We ask at which pressure the mean nearest-neighbour distance of InTlPN (R3m) reaches 2.281 Å, within 0.002 Å. PBEsol calculations in the unnamed code answer this. Calculations are available only at 0, 1.5, 3 and 6 GPa.

At 0 GPa, the result is 2.324 Å. The current result is too high. It is known that pressure usually brings the atoms closer together. The search therefore moves to 3 GPa, which gives 2.301 Å.

A straight line through the last two runs reaches the target at about 5.6 GPa. The nearest available setting is 6 GPa. It gives 2.281 Å. It matches the target of 2.281 Å within the tolerance. No further runs are needed.